We sought which of 13 crystals that contain lanthanum has an effective electron mass of 0.21 mₑ, within 0.05 mₑ, calculating the effective electron mass one candidate at a time with PBEsol in the unnamed plane-wave code.

The minimum direct gap of each candidate is known from earlier calculations and is listed in the following table.

| candidate | structure | minimum direct gap (eV) |
|---|---|---|
| NaLaSn2O6 | P4/mmm | 2.22 |
| LaInSe3 | Pnma | 0.89 |
| LaAg2BiSe2O2 | P4mm | 0.52 |
| LaLuY2O6 | I-42m | 2.87 |
| LaScAl2O6 | P4/nbm | 2.87 |
| La2Sn2O7 | Fd-3m | 2.85 |
| La3Si2N3O4 | I-4m2 | 1.78 |
| La2AlGaO6 | R-3 | 4.33 |
| LaNiBi | half-Heusler | 0.79 |
| LaLuSc2O6 | I-42m | 3.41 |
| La2SnPbO6 | R-3 | 2.86 |
| LaScGa2O6 | I-42m | 3.20 |
| LaLuSc2O6 | R3 | 4.34 |

Since earlier results for crystals that contain lanthanum show that a larger minimum direct gap mostly goes with a larger effective electron mass, the candidates are chosen with this in mind.

The search starts with La2SnPbO6, which yields an effective electron mass of 0.97 mₑ. The value lies above the target, and the next candidate, LaInSe3, has a smaller minimum direct gap of 0.89 eV. It yields 0.34 mₑ. Being too high, this led us to a candidate with a smaller minimum direct gap, namely LaAg2BiSe2O2 (0.52 eV), for which the calculation gives 0.17 mₑ. With this result, the search has found the crystal it was looking for, after three runs.